Goal: among 12 crystals of space group I-4m2, find one with a mean nearest-neighbour distance of 2.361 Å, within 0.030 Å. Mean nearest-neighbour distance is calculated one candidate at a time with optB88-vdW in CP2K. Candidates with their known mean atomic mass:

```
candidate   mean atomic mass (u)
Al2GaP3                       36
GeSb2S4                       63
In3As2P                       88
LiIn2BiS2                     85
AlIn2Sb2As                    96
GeSb2Te4                     118
GeSb2Se4                      90
Si5C                          25
Al3As2P                       44
AlGa4N5                       38
Al2GaAs3                      58
KNbCl6                        43
```

Earlier results on crystals of space group I-4m2 show a trend: where mean atomic mass is higher, mean nearest-neighbour distance is mostly larger. Candidates are chosen with this in mind.

1. Starting point Al3As2P, result 2.439 Å.
2. This is too high, so a crystal with a lower mean atomic mass comes next: Al2GaP3, whose mean atomic mass is 36 u. It gives 2.380 Å.

This crystal meets the target within tolerance. The search stops here.